Using MACE-MPA-0 in MACE 0.3.16, we search for the biaxial strain in the (110) plane at which the mean nearest-neighbour distance of HfAl8Co4 (I4/mmm) comes to 2.540 Å, allowing a deviation of 0.001 Å. We can run the calculation only at 0, +1.5, +3 and +4.5 %.

The first run, at 0 %, gives 2.523 Å. So far the value is too low. Given that stretching a crystal usually moves its atoms apart, the search turns to +1.5 %, where the calculation yields 2.528 Å. A linear estimate from the last two runs places the target near +5.1 %. We run at +4.5 %, the closest available setting, and obtain 2.540 Å. This meets the target 2.540 Å within the tolerance and ends the search after three runs.